A band gap of 1.0 eV, within 0.1 eV, was sought among 10 crystals of space group P6_3mc by calculating one candidate at a time with LDA in Quantum ESPRESSO. The geometries were taken from an earlier relaxation with PBEsol. For all candidates, the mean atomic mass is known in advance, as listed below.

| candidate | mean atomic mass (u) |
|---|---|
| Zn3SeS2 | 56.54 |
| CaGe2 | 61.78 |
| ZnS | 48.72 |
| HgS | 116.33 |
| SnSiO4 | 35.13 |
| SiC | 20.05 |
| Si3GeC2 | 30.15 |
| BaNiO3 | 48.80 |
| CdS | 72.23 |
| HfSiC2 | 57.65 |

In the search, use was made of the tendency, seen in earlier results for crystals of space group P6_3mc, of a higher mean atomic mass to go mostly with a smaller band gap.

A value of 1.4 eV was obtained for the first candidate, Zn3SeS2. As the value exceeded the target, CdS, whose mean atomic mass is higher at 72.23 u, was calculated next and gave 0.8 eV. A straight line through the last two results places the target at a mean atomic mass of about 67.00 u. Of the remaining candidates, CaGe2 comes nearest (61.78 u), and it gave 0.0 eV. The calculation for CaGe2 contradicted the rule of thumb by moving away from the target. Other factors besides the mean atomic mass are therefore involved, and the search was continued. As the value fell short of the target, HfSiC2, whose mean atomic mass is lower at 57.65 u, was calculated next and gave 1.0 eV. The search was accordingly concluded, this crystal being the one that was looked for.